Calculations with PBE+D3(BJ) in VASP, one candidate at a time, look for a refractive index of 1.99 within 0.03 among 10 crystals of space group P4/nmm.

From previous calculations, the candidates have the following band gaps:

| candidate | band gap (eV) |
|---|---|
| LaIO | 3.196 |
| BiClO | 2.654 |
| LiHO | 4.373 |
| BiIO | 1.602 |
| SrHCl | 4.004 |
| YIO | 3.413 |
| SrHBr | 3.689 |
| SbBrO | 1.512 |
| CsNaS | 2.651 |
| SrHI | 3.091 |

Earlier results for crystals of space group P4/nmm show that a larger band gap mostly goes with a lower refractive index. This guides the choice of candidates. First candidate: SrHI, 2.12. Above the target, so a larger band gap is tried next. YIO, at 3.413 eV, gives 2.22. The result for YIO runs against the rule of thumb, showing that more than band gap matters. The search continues. Since the value is too high, the search moves to a larger band gap. The choice is SrHCl (4.004 eV), which gives 1.89. Linear estimate for band gap: about 3.825 eV. Next SrHBr, the nearest remaining at 3.689 eV: 1.99. Close enough to 1.99, so this is the crystal sought.